The task is to find, among 15 crystals of space group P-6m2, a crystal whose Young's modulus is 469 GPa, with a tolerance of 20 GPa. Each candidate is calculated in turn using PET-OMat-S in UPET 0.3.1. The following table shows the mean nearest-neighbour distance of the candidates, as found in earlier calculations.

```
candidate,mean nearest-neighbour distance (Å)
TaCr5N6,2.0492
AlMoC2,2.0187
CrFeB4,1.8775
Y2Se2S,2.7751
Cd2Ni6HgPb3,2.6620
Y2MgSnS6,2.5353
PdIr4Si,2.5535
TaSbS2,2.5650
FeNi9,2.4835
Al7Ag,2.8515
Ni6AuHg,2.5288
Fe7Ru,2.4441
Cr4AlPbC2,2.1997
Ti4AlInC2,2.3299
TiTaN2,2.1655
```

The choice is guided by earlier results for crystals of space group P-6m2, in which those with a larger mean nearest-neighbour distance mostly have a lower Young's modulus.

The search begins with TaSbS2, for which the calculation gives 72 GPa.

The result is below the target. We therefore move to a smaller mean nearest-neighbour distance and take CrFeB4 (1.8775 Å), which gives 472 GPa.

This is the crystal that was sought, so the search stops after two runs.